The task is to find, among 14 crystals of space group R3, a crystal whose band gap is 2.36 eV to within 0.10 eV. Each candidate is calculated separately using Quantum ESPRESSO with PBEsol.

Here is the mean atomic mass of every candidate, known in advance.

\begin{tabular}{lr}
\hline
candidate & mean atomic mass (u) \\
\hline
Ta3V3GaGe & 105 \\
AlGa2N3 & 35 \\
KNaNb2O6 & 34 \\
AlGa5As4P2 & 61 \\
Fe3PdPt3 & 123 \\
AlGaIn2Se6 & 80 \\
LiMgAgC2O6 & 24 \\
Pt3RuSi3Ge & 105 \\
YAlIn2O6 & 44 \\
LiNb2AgO6 & 40 \\
Si7Sn & 39 \\
MgZnSn2O6 & 42 \\
Si3Ge & 39 \\
V3NiSi4 & 40 \\
\hline
\end{tabular}

I used a trend from earlier results for crystals of space group R3. Those with a higher mean atomic mass mostly have a smaller band gap.

1. The first candidate is AlGaIn2Se6, with a band gap of 0.00 eV.
2. The value is too low. So the next pick is LiMgAgC2O6, whose mean atomic mass is lower, at 24 u. It gives 2.38 eV.

I therefore ended the search here, since this is the crystal I set out to find.